# Finding the thickness of a film with (11-20) faces that gives Ag (P6_3/mmc) the right mean nearest-neighbour distance

To settle which thickness of a film with (11-20) faces yields a mean nearest-neighbour distance of 2.7944 Å for Ag (P6_3/mmc), within 0.0020 Å, a series of EAM calculations was run in LAMMPS 22 Jul 2025. Because runs can only be performed at 4.3, 5.7, 7.2 and 8.6 Å, the question comes down to choosing among these settings.

At 4.3 Å, the opening run comes out at 2.7716 Å. Since the opening run was already at an extreme setting and fell short, the search could only move in one direction from there. It turned next to 5.7 Å, which yields 2.7947 Å. That is within the tolerance, so the search ends there, after two runs.